Which of 12 crystals of space group R3 that contain oxygen has a band gap of 4.689 eV, within 0.200 eV? The band gap is calculated with AM05 in VASP 6.6.1, one candidate at a time. Before the calculations, each structure was relaxed with PBEsol. Listed below: the known mean atomic mass of all candidates.

\begin{tabular}{lr}
\hline
candidate & mean atomic mass (u) \\
\hline
LaSc2GaO6 & 39 \\
HfCd2SnO6 & 62 \\
LaAl2GaO6 & 36 \\
Mg2SiGeO6 & 25 \\
Pt3TeO6 & 81 \\
LiSn2BiO6 & 55 \\
Zn2GeSnO6 & 42 \\
SiGeSn2O6 & 43 \\
MnAlBi2O6 & 60 \\
Al2GaInO6 & 33 \\
ScAl2GaO6 & 26 \\
Al4Ga3InO12 & 31 \\
\hline
\end{tabular}

The choice is guided by earlier results for crystals of space group R3 that contain oxygen: where the mean atomic mass is higher, the band gap is mostly smaller.

With Al2GaInO6 as the starting point, the result is 3.131 eV. Too low. Turning to a lower mean atomic mass, the next candidate is Mg2SiGeO6 (25 u), which gives 4.670 eV. This is the crystal that was looked for. It meets 4.689 eV, and the search needed two runs.